**Pressure as a means of setting the lattice parameter a of B2PN (P-6m2)**

We determine the pressure at which the lattice parameter a of B2PN (P-6m2) reaches 2.8988 Å to within 0.0010 Å, using PBE+D3(BJ) calculations performed with VASP. In the present work, only the settings 0, 1.5, 3, 4.5 and 6 GPa were accessible to calculation.

A first calculation is made at 0 GPa, giving 2.9112 Å.

The value obtained so far is too high. Since pressure usually shortens the lattice parameters, the next run used 3 GPa, which gave 2.8990 Å.

This value lies within the tolerance, and the search therefore ends after two runs.